The task is to find, among 9 crystals of space group Ama2, a crystal with a minimum direct gap of 2.6 eV within 0.2 eV. We calculate one candidate after another with PBEsol, using VASP. From earlier calculations, I already know the volume per atom of every candidate:

| candidate | volume per atom (Å³) |
|---|---|
| Sr2SnS4 | 26.240 |
| Al2PbO4 | 14.187 |
| CaCO3 | 12.232 |
| CdCu2SiTe4 | 27.408 |
| SrTaNO2 | 12.965 |
| MgAg2SnS4 | 23.247 |
| In2PbO4 | 18.233 |
| Ga2PbO4 | 15.051 |
| SiO2 | 15.511 |

For crystals of space group Ama2, earlier results link a larger volume per atom to a smaller minimum direct gap in most cases, and this guides the choice. The search opens with MgAg2SnS4, which gives 0.3 eV. This is below the target, so we pick a crystal with a smaller volume per atom next: SiO2, with a volume per atom of 15.511 Å³. It gives 5.7 eV. From a linear estimate based on the last two results, we expect the target near a volume per atom of 19.952 Å³. The nearest remaining candidate is In2PbO4, at 18.233 Å³, which yields 2.4 eV. The search stops here, after three runs, because this crystal meets the target closely enough.